### Share of O replaced by Se required for a given distance to the site's neighbours in Ta2O5 (Cmmm)

The share of O replaced by Se giving a distance to the site's neighbours of 2.58 Å ± 0.01 Å for Ta2O5 (Cmmm) is sought. Runs are made with HISS in the unnamed plane-wave code. Only the settings 0, 2, 3.33 and 5 % are available for calculation.

A first run at 2 % gives 2.52 Å. Too low, but one run does not show which way to go. At 3.33 %, 2.55 Å is obtained. A straight line through the last two runs reaches the target at about 4.7 %. The nearest available setting, 5 %, gives 2.58 Å. The result lies within the tolerance of the target, so the search was ended after three runs.